### A target minimum optical phonon frequency among crystals of space group P2_13 that contain silicon

The question now is which of 9 crystals of space group P2_13 that contain silicon has a minimum optical phonon frequency of 65.6 cm⁻¹, to within 6.0 cm⁻¹. I calculate the minimum optical phonon frequency with PBE in VASP, one candidate at a time.

For each candidate the mean nearest-neighbour distance is already available from earlier calculations. I list them here.

```
candidate	mean nearest-neighbour distance (Å)
RhSi	2.498
PdSi	2.579
RuSi	2.392
PtSi	2.463
FeSi	2.277
CoSi	2.316
MnSi	2.279
IrSi	2.482
NiSi	2.365
```

For crystals of space group P2_13 that contain silicon, I know from earlier results that the minimum optical phonon frequency mostly falls as the mean nearest-neighbour distance rises. Where I need a lower minimum optical phonon frequency, I pick a candidate whose mean nearest-neighbour distance is larger.

1. Starting with MnSi, I get 207.9 cm⁻¹.
2. That is too high, so I turn to a crystal with a larger mean nearest-neighbour distance: RhSi, at 2.498 Å. It gives 101.5 cm⁻¹.
3. A straight line through the last two results puts the target at a mean nearest-neighbour distance of about 2.572 Å. Of the crystals left, PdSi comes nearest, at 2.579 Å, and it gives 65.5 cm⁻¹.

This is near enough to 65.6 cm⁻¹, and I take this crystal as the one sought.